Which of 14 crystals that contain gallium has a volume per atom of 29.10 Å³, within 0.60 Å³? To answer this, the volume per atom is calculated candidate by candidate at the r2SCAN+rVV10 level using the unnamed code.

The table below lists the previously known mean atomic mass of each candidate.

| candidate | structure | mean atomic mass (u) |
|---|---|---|
| Hf2GaC | R-3m | 109.68 |
| AlGa3Bi2As2 | Cmm2 | 100.49 |
| Al2GaAs2P | Cm | 50.75 |
| V3Ga3As8 | P-6 | 68.67 |
| AlGa4In3P8 | Pm | 56.13 |
| Lu4ScAl2GaO12 | R3 | 53.03 |
| GaIn3O6 | R3 | 51.02 |
| GaB2N3 | Fmm2 | 22.23 |
| Al4Ga2Sb3N3 | P3m1 | 54.56 |
| AlGa5N6 | R3 | 38.30 |
| GaInSe2 | Cm | 85.62 |
| Ga8Pb3 | Immm | 107.22 |
| SrAlGaSe4 | P4/nbm | 71.46 |
| Ga2GeSb2Te7 | P3m1 | 112.40 |

The choice of candidates is guided by the observation, from earlier results for crystals that contain gallium, that a higher mean atomic mass tends to coincide with a larger volume per atom.

1. For the first candidate, Hf2GaC, the calculated volume per atom is 15.98 Å³.
2. Since the result lies below the target, the next candidate should have a higher mean atomic mass. The choice is Ga2GeSb2Te7 (112.40 u), giving 29.30 Å³.

The target is reproduced within the tolerance, and this crystal is accordingly selected.